Adjusting the strain along [111] under uniaxial stress to set the uniaxial stress of CsRbCd2F6 (Fm-3m)

Calculations at the PBE level in GPAW were used to locate the strain along [111] under uniaxial stress at which CsRbCd2F6 (Fm-3m) attains a uniaxial stress of -0.49 GPa, to within 0.10 GPa. Runs can be carried out only at -2, -1, +1 and +2 %, with no intermediate settings.

At -2 %, the initial run returns -1.05 GPa. With the current value too low, the choice of the next setting follows from the fact that more stretching needs more tensile stress. Accordingly, +1 % is calculated next and yields 0.52 GPa.

A straight line through the last two runs reaches the target at about -0.9 %. The nearest available setting is -1 %, which gives -0.52 GPa. This value is within the tolerance, so the search ends after three runs.